We look for the pressure that brings the lattice parameter c of ZrGeO4 (I-4m2) to 10.132 Å (tolerance 0.008 Å), using PBEsol in VASP. Runs are possible only at 0, 2, 4, 6 and 8 GPa.

The first try uses 4 GPa and yields 10.170 Å. The current result is too high. It is known that pressure usually shortens the lattice parameters. This points to 8 GPa, which gives 10.092 Å.

The linear estimate from the last two runs is about 5.9 GPa. We run at 6 GPa, the closest available setting, and get 10.131 Å. This lies within the tolerance, so the search ends after three runs.

The table below lists all runs in the order in which they were made.

```
pressure (GPa)	c (Å)
4	10.170
8	10.092
6	10.131
```